Candidates from crystals that contain tin with a target minimum direct gap

The aim is to find, among 8 crystals that contain tin, one with a minimum direct gap of 4.3 eV, within 0.1 eV. Candidates are calculated one by one with PBE0@PBE in GPAW. Structure relaxation was done separately, with PBEsol, before these calculations.

The following table gives the known mean atomic mass of every candidate.

| candidate | structure | mean atomic mass (u) |
|---|---|---|
| ZrSn3O8 | I-42m | 47.95 |
| K2Sn2Se5 | C2/c | 78.94 |
| K4SnS4 | P-43m | 44.82 |
| BaCa2Sn3O9 | P4/mmm | 47.84 |
| HfSn3O8 | P2/m | 55.22 |
| SnPbS4 | I-4 | 75.69 |
| Sn3N4 | I-43d | 58.88 |
| SnSiO4 | P2_1 | 35.13 |

Among crystals that contain tin, a higher mean atomic mass mostly goes with a smaller minimum direct gap, according to earlier results. The search uses this. For K2Sn2Se5, the first candidate, the minimum direct gap comes out as 2.5 eV. This is too low, so the next candidate has a lower mean atomic mass: HfSn3O8, with 55.22 u. It gives 4.1 eV. The straight line through the last two results reaches the target at a mean atomic mass of about 52.25 u, and ZrSn3O8 (47.95 u) is closest among those left. It gives 4.3 eV. The target value 4.3 eV is met by this crystal, and the search stops.